Calculations with SevenNet-l3i5 in SevenNet serve to find the pressure that brings the lattice parameter a of Ta2NbSi6 (C222) to 4.785 Å, to within 0.004 Å. Calculations are available only at 0, 2.5, 5 and 7.5 GPa, so the answer must be chosen from these settings.

In the first run, at 0 GPa, the value obtained is 4.813 Å. Because pressure usually shortens the lattice parameters, a value that is too high calls for a move to 5 GPa. That setting gives 4.763 Å. The last two points, joined by a straight line, meet the target at roughly 2.8 GPa. The closest available setting is 2.5 GPa, with a result of 4.787 Å. The target is reached at 2.5 GPa, where the value is 4.787 Å. In all, three runs were needed.

The table below lists all runs described above, in the order in which they were performed.

```
pressure (GPa)	a (Å)
0	4.813
5	4.763
2.5	4.787
```